## Determination of the biaxial strain in the (0001) plane that sets the minimum direct gap of GaIn3O6 (R3)

Target: a minimum direct gap of 1.32 eV for GaIn3O6 (R3), within 0.01 eV. Parameter: biaxial strain in the (0001) plane. Method: PBEsol in VASP. Only the settings -1.5, -0.75, 0, +0.75 and +1.5 % can be run.

A first calculation at 0 % yields 1.42 eV. The value is too high, and the direction of change is not yet known, so a second run is made at −1.5 %, giving 1.48 eV.

Direction incorrect. The next run at +0.75 %, on the other side, gives 1.38 eV. The linear estimate is +2.10 %. The next run is therefore at +1.5 %, and it gives 1.32 eV. The deviation from the target is within the tolerance, which ends the search.